We want the pressure at which PbZrO3 (cubic perovskite) has a mean nearest-neighbour distance of 2.248 Å. A tolerance of 0.002 Å is allowed. The runs use PBE in Quantum ESPRESSO. Only 0, 4, 8 and 12 GPa can be used as settings.

The search begins at 0 GPa, where the value is 2.265 Å. We try 4 GPa next, because the value is too high and pressure usually brings the atoms closer together. The run gives 2.247 Å. That is close enough to 2.248 Å. We stop here.